Searching crystals that contain iron for a target density of states near the Fermi level

Using r2SCAN+rVV10 in VASP, we calculate the density of states near the Fermi level of 12 crystals that contain iron one at a time until one lies within 0.03 states/eV per atom of 0.97 states/eV per atom. All structures had been relaxed beforehand with PBEsol.

The mean atomic mass of every candidate is already known and is listed below.

| candidate | structure | mean atomic mass (u) |
|---|---|---|
| La2AlFeO6 | P4/mmm | 45.7 |
| Sc6FeSb2 | P-62m | 63.2 |
| Fe2Co3Ni3 | P-4m2 | 58.1 |
| Fe3Ge | Cu3Au type | 60.0 |
| FeNi2O3 | P-3m1 | 36.9 |
| FeCo2Si6 | P-3m1 | 38.0 |
| BiFeO3 | R3m | 62.6 |
| FeNi2Pt | R-3m | 92.1 |
| FePtB2 | Amm2 | 68.1 |
| Fe3Pt | Cu3Au type | 90.7 |
| GaFe3 | Fm-3m | 59.3 |
| Ba2NbFeO6 | P4/mmm | 51.9 |

Among crystals that contain iron, a higher mean atomic mass has mostly gone with a higher density of states near the Fermi level in earlier results. The search uses this to choose candidates.

The search begins with Fe2Co3Ni3, which gives 0.64 states/eV per atom. The value is too low. FePtB2, with a higher mean atomic mass of 68.1 u, comes next and gives 0.29 states/eV per atom. FePtB2 went the wrong way relative to the target. The mean atomic mass does not tell the whole story, so the search continues. We need a higher value and therefore a higher mean atomic mass. The next candidate, FeNi2Pt (92.1 u), yields 0.97 states/eV per atom. The result matches the target of 0.97 states/eV per atom, so this is the crystal sought. The search ends after three runs.